# Matching a desired longitudinal speed of sound across crystals of space group Pmm2

The aim was to identify, among 10 crystals of space group Pmm2, a crystal whose longitudinal speed of sound is 9.427 km/s to within 0.100 km/s, with each candidate calculated in turn by MACE-MPA-0 in MACE. For every candidate, the mean atomic mass was available beforehand and is given below.

| candidate | mean atomic mass (u) |
|---|---|
| Si3GeSnC3 | 39.0 |
| InBSbAs | 80.6 |
| BaTi2SnO6 | 44.8 |
| Al2GaBN4 | 23.8 |
| FeCoNi6 | 58.4 |
| Al8Co3NiCu3Pt | 52.3 |
| Al4Ni2RhIr | 65.1 |
| Zr2HfTiN4 | 58.1 |
| Ba10Al10InSb | 85.4 |
| Co2NiRh | 69.9 |

For crystals of space group Pmm2, earlier results indicate that the longitudinal speed of sound is mostly lower where the mean atomic mass is higher. We use this to guide the choice.

A first calculation for FeCoNi6 gives 6.205 km/s.

As the result is too low, Al2GaBN4 was taken next because of its lower mean atomic mass, 23.8 u, and it gives 9.443 km/s.

This crystal is therefore the one that was looked for, and the search ends after two runs.